For ScAlO3 (C2/m), the biaxial strain in the (001) plane was sought at which the strain normal to the plane equalled 1.09 % to within 0.10 %. The strain normal to the plane was calculated with LDA using VASP 6.6.1. Runs were possible only at the following settings: -1.5, -0.75, +0.75 and +1.5 %.

The first run, at +0.75 %, gave −0.55 %. The current value was too low, and because a crystal that is stretched in a plane usually gets thinner across it, the search turned to the side this implied. At −1.5 % the result was 1.08 %. As this was within the tolerance, the search stopped at that point.